The question for Mg3H4O5 (P-3m1) is at which strain along [1-100] under uniaxial stress its band gap reaches 3.86 eV, within 0.01 eV. I am answering it with PBEsol+D3 calculations in SIESTA. Before these calculations, the structures had been relaxed with PBE+D3(BJ). My runs are restricted to 0, +0.8, +1.6 and +2.4 %.

My first calculation was at +0.8 %. The result is 3.94 eV. The result lies above the target. To find out which way to go, I added a run at +1.6 %, with a result of 3.90 eV. On a linear estimate through the last two runs, the target lies at about +2.40 %. I used +2.4 %, the nearest available, and obtained 3.86 eV. The run at +2.4 % gives 3.86 eV, which meets the target. I needed three runs.